We set out to find which biaxial strain in its plane gives MoTe2 (single layer) a mean nearest-neighbour distance of 2.724 Å, within 0.001 Å, by calculating with PBEsol in GPAW. Only certain settings are open to the calculations here, namely -3, -1.5, 0, +1.5 and +3 %.

The opening run is made at -1.5 % and returns 2.704 Å. At this point the value is too low. It is well established that stretching a crystal usually moves its atoms apart, so +1.5 % is the sensible next step. It gives 2.717 Å. A linear estimate from the last two runs points to roughly +3.1 %, so the next run is at +3 %, the nearest available, giving 2.724 Å. That lies within the tolerance, and no further runs are needed.